The minimum direct gap of PtSeS (single layer) and the biaxial strain in its plane needed to hit the target

I wanted to find the biaxial strain in its plane at which PtSeS (single layer) has a minimum direct gap of 1.511 eV (tolerance 0.010 eV), so I ran GPAW with LDA at several settings. Of all the settings, only 0, +1, +2 and +3 % are open to me for runs.

The first calculation was at 0 %. It came out at 1.669 eV. The value from my first run was too high, and that run had used the last setting available in that direction. That left one side only, so I tried +1 % and got 1.599 eV. The last two runs, joined by a straight line, point to about +2.3 %. I went with +2 %, the closest I could do, which gave 1.511 eV. Close enough to the target, so I stopped here.

For reference, this table lists every run from above in the order it was made.

| strain (%) | minimum direct gap (eV) |
|---|---|
| 0 | 1.669 |
| 1 | 1.599 |
| 2 | 1.511 |